# Determination of the share of Ta replaced by Nb required for a target band gap in TaGaO4 (P2/c)

The aim was to identify the share of Ta replaced by Nb at which TaGaO4 (P2/c) has a band gap of 3.35 eV, within 0.02 eV. To this end, PBEsol calculations were carried out with Quantum ESPRESSO. The search is limited to the values 0, 25, 50, 75 and 100 %, at which calculations can be performed.

A value of 3.17 eV resulted from the initial run at 75 %.

As the result fell short of the target and one run does not indicate the direction, a second calculation was performed at 50 %, yielding 3.24 eV.

A straight line through the last two runs reaches the target at about 11 %. The nearest available setting, 0 %, gave 3.50 eV.

Linear estimation from the last two runs gives approximately 29 %. The calculation was therefore performed at 25 %, the nearest setting available, and gave 3.34 eV.

This result agrees with the target within the tolerance, so that no further runs were required.

For reference, the runs discussed above are tabulated below in the order in which they were made.

| share replaced (%) | band gap (eV) |
|---|---|
| 75 | 3.17 |
| 50 | 3.24 |
| 0 | 3.50 |
| 25 | 3.34 |